Searching among crystals that contain mercury for a target transverse speed of sound

Among 16 crystals that contain mercury, we look for a transverse speed of sound of 1.54 km/s, within 0.03 km/s. The transverse speed of sound of each candidate is calculated in turn, with PBEsol in the unnamed plane-wave code.

From earlier calculations we already know the volume per atom of every candidate. These values are collected in the following table.

```
candidate            volume per atom (Å³)
MgHg3S4 (P3m1)                      24.66
AlAgHg2S4 (I-42m)                   22.92
Ga2HgSe2 (C2/m)                     26.32
CuAgHgSnSe4 (I-4)                   25.66
Mg2CdHg3S6 (Cm)                     24.26
Y4InAgHg2 (R-3m)                    24.52
Cu2HgSiSe2S2 (Fmm2)                 20.36
Zn5HgSe2S4 (P3m1)                   21.19
GaCuHg2Te4 (I-4)                    30.34
ZnCdHgTe3 (P3m1)                    32.14
Ag2HgGeSe2S2 (Fmm2)                 24.08
MgHgS2 (P3m1)                       23.94
CdHg2S3 (Imm2)                      25.14
Tl2HgSiTe4 (I-42m)                  30.26
GaCuHg2S4 (I-4)                     21.51
Hg4Se3S (P3m1)                      27.96
```

Earlier results for crystals that contain mercury show that those with a larger volume per atom mostly have a lower transverse speed of sound. We use this to guide the choice. The search starts at MgHg3S4, and the transverse speed of sound we obtain is 1.58 km/s. That is too high, so we turn to a crystal with a larger volume per atom: CdHg2S3, with 25.14 Å³. It gives 1.56 km/s. This crystal is the one we were looking for, since its result lies within the tolerance of the target.